**Target maximum zone-centre phonon frequency without LO shift: a search over crystals of space group I4mm**

Target: a maximum zone-centre phonon frequency without LO shift of 599.1 cm⁻¹, within 30.0 cm⁻¹. Candidates: 13 crystals of space group I4mm. Each is calculated with PET-MAD-S 1.6 in UPET, one at a time.

Earlier calculations provide the mean nearest-neighbour distance for all candidates. They are listed here.

```json
[
  {"candidate": "WSnO5", "mean nearest-neighbour distance (Å)": 1.85},
  {"candidate": "LuScInN3", "mean nearest-neighbour distance (Å)": 2.27},
  {"candidate": "YSc2Ga2N5", "mean nearest-neighbour distance (Å)": 2.11},
  {"candidate": "ZrWO5", "mean nearest-neighbour distance (Å)": 1.86},
  {"candidate": "TaVS5", "mean nearest-neighbour distance (Å)": 2.24},
  {"candidate": "Sc4Al2InN7", "mean nearest-neighbour distance (Å)": 2.10},
  {"candidate": "Sn4PbTe3S2", "mean nearest-neighbour distance (Å)": 2.90},
  {"candidate": "SnP", "mean nearest-neighbour distance (Å)": 2.59},
  {"candidate": "ZnSn4Te4Se", "mean nearest-neighbour distance (Å)": 2.94},
  {"candidate": "SrZnSi3", "mean nearest-neighbour distance (Å)": 2.65},
  {"candidate": "K2SnI4BrCl", "mean nearest-neighbour distance (Å)": 2.97},
  {"candidate": "LaAl3Ag", "mean nearest-neighbour distance (Å)": 2.70},
  {"candidate": "Rb2SnI4BrCl", "mean nearest-neighbour distance (Å)": 2.99}
]
```

Among crystals of space group I4mm, earlier results link a larger mean nearest-neighbour distance to a lower maximum zone-centre phonon frequency without LO shift in most cases. We use this to choose.

The first candidate is Sn4PbTe3S2. Its maximum zone-centre phonon frequency without LO shift comes out at 233.8 cm⁻¹. The result falls short of the target. We move to LuScInN3, with a smaller mean nearest-neighbour distance of 2.27 Å, and get 584.7 cm⁻¹. That is within the tolerance, so this crystal is the one sought. The search took two runs.